Searching crystals of four elements for a target volume per atom

The task: find one of 14 crystals of four elements whose volume per atom is 11.3 Å³, within 0.5 Å³. We calculate candidates one by one with PBE in CP2K.

The mean atomic mass needs no new calculation. The table shows it for each candidate.

| candidate | mean atomic mass (u) |
|---|---|
| TaNbMoP3 (P-6) | 77.1 |
| AlGaTl4Sb6 (Pm) | 137.1 |
| KScZr2O6 (I-42m) | 36.2 |
| Zr2WMoSi8 (C222) | 57.2 |
| ZnCoTeO (R3m) | 67.0 |
| Ti2VCN2 (P3m1) | 31.1 |
| LaYGa2O6 (P-3m1) | 46.3 |
| NbWMoSi6 (Imm2) | 60.1 |
| NiPdSiGe (Pmc2_1) | 66.5 |
| HfTa2NbN4 (P3m1) | 86.2 |
| Mg4TeSeS2 (Cmmm) | 46.0 |
| HfSi2GeO8 (C2/m) | 36.3 |
| Ba2ScNbO6 (P4/mmm) | 50.9 |
| AlFe2BiO6 (R3) | 44.4 |

The choice follows a trend from earlier results for crystals of four elements: a higher mean atomic mass mostly comes with a larger volume per atom. First we calculate LaYGa2O6. We get 13.7 Å³. This is too high. So we pick a crystal with a lower mean atomic mass: HfSi2GeO8, with 36.3 u. It gives 9.6 Å³. Fit a straight line to the last two results. The target sits at a mean atomic mass of about 40.4 u. AlFe2BiO6, with 44.4 u, is the best match left and yields 11.4 Å³. This crystal meets the target. No further calculation is needed.